Among 13 crystals of space group I-4m2, which one has a formation energy of -0.335 eV/atom, to within 0.050 eV/atom? Candidates are calculated one after the other with PBEsol in the unnamed plane-wave code.

For all candidates, the mean nearest-neighbour distance has already been calculated. The values are collected below.

| candidate | mean nearest-neighbour distance (Å) |
|---|---|
| GeBiSbS4 | 2.68 |
| AlGa2In2N5 | 1.98 |
| AlGa2In2As5 | 2.50 |
| Ga3In2Sb5 | 2.69 |
| Ga2InSb3 | 2.69 |
| Al5GaIn2As8 | 2.48 |
| Si2Ge3Sn | 2.45 |
| ZrHfTi2O8 | 1.85 |
| Hf2NbAlN4 | 2.10 |
| In2AgBiSe2 | 2.67 |
| Ga3In2As5 | 2.50 |
| Y2AlGa2N5 | 2.02 |
| Ga3In2P5 | 2.40 |

For crystals of space group I-4m2, previous results indicate that the formation energy is mostly higher where the mean nearest-neighbour distance is larger. The next candidate is chosen on this basis.

The first candidate is Ga3In2Sb5, whose formation energy comes out as -0.085 eV/atom. As the result is too high, a candidate with a smaller mean nearest-neighbour distance is taken next. For In2AgBiSe2 (2.67 Å), the calculation gives -0.173 eV/atom. The value lies above the target. The search therefore moves to AlGa2In2As5, whose mean nearest-neighbour distance of 2.50 Å is smaller, and obtains -0.274 eV/atom. The straight line through the two latest results reaches the target at a mean nearest-neighbour distance near 2.40 Å. Ga3In2P5, whose mean nearest-neighbour distance of 2.40 Å is the closest among those left, gives -0.305 eV/atom. With this result the search is complete after four runs. The crystal matches -0.335 eV/atom within the tolerance.